**Screening of crystals that contain carbon for a target formation energy**

Which of 9 crystals that contain carbon has a formation energy of 0.566 eV/atom, within 0.060 eV/atom? The formation energy is calculated with r2SCAN in GPAW 26.7.0, one candidate at a time. The table gives the mean nearest-neighbour distance of the candidates, known from earlier calculations.

```
candidate	structure	mean nearest-neighbour distance (Å)
Si3SnC2	Cm	1.971
Ge3C	P2_1/m	2.121
Si2Ge2SnC	Imm2	2.121
Y2MgC2	P-6m2	2.329
Nb2SiC	Pmmn	2.244
Ti4Nb2CN	P-3m1	2.315
PbC5	P3m1	1.686
MoC	rock salt	2.179
HfTiC	R3m	2.172
```

Earlier results for crystals that contain carbon show that those with a larger mean nearest-neighbour distance mostly have a lower formation energy. This guides the choice among the candidates.

The search starts with Si2Ge2SnC, which gives 0.178 eV/atom. The result is too low. A crystal with a smaller mean nearest-neighbour distance follows, Si3SnC2 at 1.971 Å, and gives 0.568 eV/atom. Its result meets the target of 0.566 eV/atom within the tolerance, and the search among the crystals ends.